What thickness of a film with (11-20) faces puts the electron affinity of AlN (P6_3/mmc) at 3.28 eV? Within 0.02 eV is good enough. We try settings one by one with LDA in CP2K 2026.2. The geometries here were relaxed with PBE first. These calculations used them as they were. We can't pick any setting we like. We can run at 5, 6.6, 8.3 and 9.9 Å, and only there.

First run: 8.3 Å. Result: 2.89 eV. That's too low. One run doesn't tell us which way to go. So we try 5 Å next. It gives 3.27 eV. Close enough to 3.28 eV. We can stop.